### Searching over biaxial strain in the (001) plane for a target in-plane stress in Li4TeSeO8 (Amm2)

At which biaxial strain in the (001) plane does the in-plane stress of Li4TeSeO8 (Amm2) come to −2.6 GPa, within 0.2 GPa? I answered this with PBEsol calculations in VASP. Runs can be done at -3, -1.5, +1.5 and +3 % and at no other setting.

The first run, at −1.5 %, gave −1.2 GPa. The current value is too high. More stretching needs more tensile stress, so I chose −3 % as the next setting. It gave −2.7 GPa. Since this lies within the tolerance, no further runs were needed. The search took two runs in total. Interpolating between the runs, I estimate that exactly −2.6 GPa would be reached at about −2.90 %.